## A screen of films that contain tantalum for a chosen density of states near the Fermi level

Target: a density of states near the Fermi level of 0.296 states/eV per atom, within 0.050 states/eV per atom, from a pool of 9 films that contain tantalum. Each run covers one candidate, using PBE in VASP.

The table below lists the mean nearest-neighbour distance for each candidate, as known from earlier calculations.

```
candidate       crystal structure                     film  mean nearest-neighbour distance (Å)
TiTa2C3(001)                 Immm                   14.1 Å                               2.1747
TaNbMo3(11-20)                R3m                    4.5 Å                               2.5752
Ta3Si4Ge2(001)                 C2                   13.3 Å                               2.6011
TaNb2(001)                   Fmmm                   14.0 Å                               2.8062
Hf2TaC3(001)               I4/mmm                   20.6 Å                               2.2393
Ta2Nb3C5(001)                   –  11 Å, Ta at the surface                               2.1778
Ti2Ta(11-20)                    –   9 Å, Ta at the surface                               2.7647
TiTa(0001)                      –   9 Å, Ta at the surface                               2.8753
TaNbC2(11-20)               P-6m2                    5.6 Å                               2.0856
```

Earlier results for films that contain tantalum show that those with a larger mean nearest-neighbour distance mostly have a higher density of states near the Fermi level. This guides the choice of candidates. For TiTa(0001), the first candidate, the result is 1.795 states/eV per atom. With the result too high, we turn to TiTa2C3(001), which has a smaller mean nearest-neighbour distance (2.1747 Å). Result: 0.311 states/eV per atom. Here the search ends, since this is the crystal that was looked for.